The task is to pick, from 12 crystals that contain nitrogen, the one whose effective hole mass is 0.21 mₑ within 0.03 mₑ. We work through the candidates one by one, using PBE in Elk. Before these calculations, the crystal structures had been relaxed with a different method, PBEsol.

Before we start, it helps to look at the minimum direct gap of each candidate, which is known from earlier calculations.

```
candidate    structure  minimum direct gap (eV)
GaN           wurtzite                      2.0
BN         zinc blende                      8.9
ScInN2            R-3m                      2.6
YAlN2            P-4m2                      2.3
YAlN2             R-3m                      2.1
ScGaN2           P-4m2                      2.8
GaN        zinc blende                      1.8
YAlN2           P4/mmm                      0.5
ScInN2           P-3m1                      1.2
Li2ZrN2          P-3m1                      2.4
ZnGeN2            R-3m                      1.1
ZnSiN2            R-3m                      2.9
```

Earlier results tell us something helpful about crystals that contain nitrogen: those with a larger minimum direct gap mostly have a larger effective hole mass. We let this guide the search. To begin, we take ScInN2 (R-3m), which gives 0.41 mₑ. To bring the value down toward the target, we try ZnGeN2, with a smaller minimum direct gap of 1.1 eV. The result is 0.63 mₑ. Against our expectation, ZnGeN2 gives a result further from the target. Clearly more than the minimum direct gap matters here, and we carry on. We are above the target, so we go to YAlN2 (P4/mmm), whose minimum direct gap of 0.5 eV is smaller. This gives 0.23 mₑ. This crystal matches the target closely enough, and the search is complete.